## Search among point defects in crystals that contain molybdenum for a target change in volume per atom

Among 12 point defects in crystals that contain molybdenum, a crystal with a change in volume per atom of 2.92 %, within 0.20 %, is sought. Calculations with PBE+D3(BJ) in VASP 6.6.1 are carried out for one candidate after another. Earlier calculations provide the distance to the site's neighbours of every candidate. The values are shown below.

| candidate | crystal structure | defect | mean distance to neighbours (Å) |
|---|---|---|---|
| Mo2SeS3 | Pmn2_1 | 12.5% Fe | 2.333 |
| VMoSeS3 | P3m1 | Bi-doped, cell of 24 atoms | 2.632 |
| WMoTe2S2 | P-6m2 | Ta-doped, cell of 24 atoms | 2.467 |
| TiMoSeS3 | P3m1 | As-doped, cell of 24 atoms | 2.595 |
| Ti2WMoS8 | P3m1 | As-doped, cell of 36 atoms | 2.553 |
| MoTeS | P-3m1 | Se-doped, cell of 24 atoms | 2.534 |
| ReMo2S6 | Cm | 16.7% P | 2.429 |
| Mo4TeS7 | Pm | 25% Re | 2.498 |
| W3MoSe4S4 | P-6m2 | P-doped, cell of 36 atoms | 2.404 |
| Mo4Te3S5 | Cm | 25% Sc | 2.644 |
| WMo3Se5S3 | P3m1 | 16.7% N | 2.068 |
| NbW2MoSe8 | Pmm2 | S-doped, cell of 24 atoms | 2.410 |

For point defects in crystals that contain molybdenum, earlier results indicate that the distance to the site's neighbours and the change in volume per atom mostly rise together. Candidates were therefore chosen on this basis.

First, Se-doped MoTeS is calculated, giving a change in volume per atom of -1.10 %. The last value lies below the target. Moving to a larger distance to the site's neighbours, Mo4Te3S5 with 25% Sc (2.644 Å) is calculated, and 3.03 % is obtained. The target 2.92 % is thereby met, so this crystal was taken as the one looked for.